We searched for the biaxial strain in the (001) plane that brought the volume per atom of Nb4VC2N3 (Cm) to 10.08 Å³, to within 0.02 Å³, using PBEsol calculations in VASP. Only a fixed set of settings was available for the simulations: -3, -2, -1 and 0 %.

The first run, at 0 %, gave 10.36 Å³. The value so far was too high. Since stretching a crystal usually gives it more volume, the next run used -2 %, which gave 10.09 Å³. That was close enough to 10.08 Å³, and the search ended after two runs.